Adjusting the biaxial strain in the (100) plane to reach a wanted density in Si4Ge2SnC3 (Imm2)

Our target is a density of 4.334 g/cm³ for Si4Ge2SnC3 (Imm2), with a tolerance of 0.007 g/cm³. The quantity to vary is the biaxial strain in the (100) plane. Calculations are done with r2SCAN+rVV10 in VASP. The allowed settings are -1, -0.5, 0, +0.5 and +1 %, and no others.

Start with a run at +1 %. This gives 4.216 g/cm³.

The value so far is too low. We know that stretching a crystal usually lowers its density. This tells us which side to search. The next setting is 0 %, and it gives 4.285 g/cm³.

From the last two points, a straight line predicts the target at roughly -0.71 %. We choose -0.5 %, which is closest. The result is 4.319 g/cm³.

The value moved toward the target without reaching it. So we go further, to -1 %. The result is 4.354 g/cm³.

The settings -1 % and -0.5 % are neighbours. The target 4.334 g/cm³ lies between their results. Neither result is within the tolerance, however. The closer of the two is -0.5 %, with 4.319 g/cm³. A straight line between the two results reaches the target at about -0.71 %.